Using Quantum ESPRESSO 7.5 with PBE, runs at several values of the share of Ta replaced by Nb are made until the formation energy of Ta3AlCo8 (C2/m) is within 0.003 eV/atom of −0.238 eV/atom. Runs are available only at the following settings: 0, 33.3, 66.7 and 100 %.

Starting at 0 %, the calculation gives −0.275 eV/atom. The search started at one end of the range of settings. That first value was too low, so the search has to head the other way. Trying 66.7 % gives −0.238 eV/atom. That is within the tolerance of the target, so the search ends after two runs in total.